Here we search 10 films with (001) faces that contain silver for a surface energy of 2.411 J/m², allowing 0.090 J/m². The calculations use PBEsol in the unnamed code and treat one candidate at a time. Before starting, it helps to recall the mean nearest-neighbour distance of the candidates, known from earlier calculations:

```
candidate,crystal structure,film,mean nearest-neighbour distance (Å)
CuAgSn(001),I4/mmm,6.6 Å,2.77
Cu2AgSn(001),Cmcm,6.6 Å,2.68
In5Ag2(001),C2/m,21.3 Å,2.97
Ag(001),fcc,10.3 Å,2.84
LiAgF4(001),P2_1/c,8.1 Å,1.86
Ag2CO3(001),P2_1/m,14.8 Å,1.57
Zr2Ag(001),I4/mmm,17.9 Å,2.97
ZrAg(001),P4/nmm,6.5 Å,2.86
Ag2SeO4(001),Fddd,15.7 Å,1.85
AgIO4(001),I4_1/a,5.8 Å,1.88
```

The choice is guided by what earlier results show for films with (001) faces that contain silver. Within this group, a larger mean nearest-neighbour distance mostly comes with a higher surface energy.

For CuAgSn(001), the first crystal we calculate, the surface energy is 0.846 J/m². The result is below the target. We therefore choose a candidate with a larger mean nearest-neighbour distance, namely Zr2Ag(001) at 2.97 Å, and obtain 2.442 J/m². This is close enough to the target, so we have found the crystal in question.